# Searching crystals of space group P31m for a target effective hole mass

To identify which of 13 crystals of space group P31m has an effective hole mass of 0.31 mₑ within 0.02 mₑ, we calculate the candidates one at a time with LDA in CP2K 2026.2. Earlier calculations provide the band gap for every candidate, as the following table shows.

| candidate | band gap (eV) |
|---|---|
| Al6As3P2N | 0.82 |
| ScAl2Ga3As6 | 0.84 |
| AlGa5As6 | 0.59 |
| Al2InB3N6 | 3.21 |
| Al3Ga2InP6 | 1.41 |
| AlGa5P6 | 1.36 |
| Al3GaIn2N6 | 1.65 |
| Al5GaN6 | 4.08 |
| AlGa5N6 | 2.37 |
| Mg6TeSe5 | 2.21 |
| Al3Ga3Sb2As3P | 0.91 |
| MgZn2Cd3Te6 | 1.06 |
| Si5GeSn3C9 | 0.91 |

In earlier results for crystals of space group P31m, the effective hole mass is mostly larger where the band gap is larger. This guides which candidate we examine next.

1. The search begins with AlGa5P6, which yields 0.27 mₑ.
2. This is too low, so we turn to a crystal with a larger band gap: Al3GaIn2N6, with 1.65 eV, gives 0.51 mₑ.
3. The last two results place the target at a band gap of about 1.41 eV on a straight line. Nearest among the remaining crystals is Al3Ga2InP6 (1.41 eV), which gave 0.30 mₑ.

This crystal therefore matches the target of 0.31 mₑ, and the search stops after three runs.